The band gap of crystals of three elements and the search for a given value

Which of 14 crystals of three elements has a band gap of 4.255 eV, within 0.200 eV? To find out, I calculated the band gap of the candidates one at a time with HSE06 in VASP 6.6.1. Before these calculations, the structures were relaxed with r2SCAN. Each candidate's mean atomic mass, known in advance, is given below:

| candidate | structure | mean atomic mass (u) |
|---|---|---|
| BaIr2B2 | I4/mmm | 108.68 |
| BaCu2O2 | I4_1/amd | 59.28 |
| Li2GeO3 | Cmc2_1 | 22.42 |
| Sc3AlN4 | R-3m | 27.23 |
| GaSnF5 | Immm | 40.49 |
| NbCu3Se4 | I-42m | 74.93 |
| InNiSb | half-Heusler | 98.42 |
| TiGaAu | half-Heusler | 104.85 |
| CaHgO2 | R-3m | 68.17 |
| Tl2SnBr6 | Fm-3m | 111.88 |
| Cs2MnTe2 | Ibam | 115.19 |
| AlInP2 | I-42d | 50.94 |
| Hf2GeN4 | I-42d | 69.38 |
| TaBiO4 | P2/c | 75.65 |

The search was guided by a trend seen in earlier results for crystals of three elements, namely that a higher mean atomic mass mostly comes with a smaller band gap. I began with Li2GeO3, whose band gap came out as 5.636 eV. This value is too high. A higher mean atomic mass was called for, so I chose GaSnF5, at 40.49 u, which gave 4.275 eV. This crystal is therefore the one sought, found after two runs.